**Screening crystals of two elements by Young's modulus**

Among 11 crystals of two elements, I looked for one with a Young's modulus of 221 GPa, within 9 GPa, calculating one at a time with MACE-MPA-0 in MACE. Here is the volume per atom for each candidate, taken from earlier calculations:

| candidate | structure | volume per atom (Å³) |
|---|---|---|
| VRu3 | Cu3Au type | 13.79 |
| VS | I4_1md | 12.99 |
| CoCu2 | CdI2 type | 11.56 |
| YN | P6_3/mmc | 17.36 |
| TlSb2 | P6/mmm | 29.77 |
| FeMo | CsCl type | 13.43 |
| MoSn2 | P6_422 | 19.65 |
| NbH2 | fluorite | 7.86 |
| NbC | rock salt | 11.41 |
| LaSc3 | Cu3Au type | 27.69 |
| NbC | WC type | 11.76 |

For crystals of two elements, previous results suggest that the volume per atom and the Young's modulus mostly move in opposite directions. Candidates with a larger volume per atom should therefore have a lower Young's modulus, and I chose on that basis.

TlSb2 came first and gave 24 GPa. Since the result was too low, I moved to a crystal with a smaller volume per atom, YN (17.36 Å³), and got 128 GPa. Too low, so I picked NbC (WC type), whose volume per atom of 11.76 Å³ is smaller. Its result was 226 GPa. Since this is within the tolerance, this crystal is the answer, found after three runs.